Aim of this experiment: find, among 10 indium-doped crystals that contain oxygen, one with a change in volume per atom of 2.305 % (tolerance 0.100 %). Method: PBEsol in VASP, one candidate after the other.

We begin from values obtained in earlier calculations. The distance to the site's neighbours of each candidate is shown below.

```
candidate,crystal structure,defect,mean distance to neighbours (Å)
Co3O4,Fd-3m,"In-doped, cell of 28 atoms",2.122
BaTi2PbO6,I4mm,"In-doped, cell of 30 atoms",2.101
Mg2TiGeO6,R3,"In-doped, cell of 40 atoms",2.136
MgCdO2,P-4m2,"In-doped, cell of 32 atoms",2.093
Li4TiO4,Cmcm,"In-doped, cell of 36 atoms",2.040
ZrSn3O8,Immm,"In-doped, cell of 24 atoms",2.151
HfTiO4,I-4m2,"In-doped, cell of 30 atoms",2.148
Al2CdSnO6,P-3m1,"In-doped, cell of 40 atoms",2.165
ScAlO3,R32,"In-doped, cell of 40 atoms",2.167
Si3SnO8,C2,"In-doped, cell of 24 atoms",2.013
```

Earlier results for indium-doped crystals that contain oxygen show that those with a larger distance to the site's neighbours mostly have a smaller change in volume per atom. This guides the choice of the next candidate.

For In-doped Co3O4, the first candidate, the change in volume per atom is 4.138 %. Since we are above the target, we move to a larger distance to the site's neighbours. In-doped ScAlO3, at 2.167 Å, gives 0.638 %. Joining the two latest results by a straight line, we expect the target near a distance to the site's neighbours of 2.146 Å. We take In-doped HfTiO4, whose distance to the site's neighbours of 2.148 Å is nearest, and obtain 1.004 %. The result is below the target. We therefore choose a candidate with a smaller distance to the site's neighbours, namely In-doped Mg2TiGeO6 (2.136 Å), and obtain 1.797 %. Here the search is closed with a negative result. The wanted crystal, aimed at 2.305 %, should have a distance to the site's neighbours from 2.122 Å to 2.136 Å, judging by the guiding rule and the data at hand. No untried candidate has a distance to the site's neighbours there. Of all four runs, the one closest to the goal gave 1.797 % for In-doped Mg2TiGeO6.